## Search over number of layers for a chosen band gap of MoSe2 (R3m)

Calculations with PBE0@PBE in GPAW 26.7.0 were used to find at which number of layers the band gap of MoSe2 (R3m) came to 1.952 eV, within 0.040 eV. Before these calculations, all structures had been relaxed using PBE+D3(BJ). At no setting other than 1, 2, 3 and 4 layers was a run possible.

The run at 3 layers came first and gave 2.039 eV.

With the result too high and no direction yet known, the next run was placed at 1 layer. It gave 2.797 eV.

The result had moved away from the target. A run on the opposite side, at 4 layers, gave 1.933 eV.

The target of 1.952 eV was thereby met within the tolerance, and the search ended after three runs.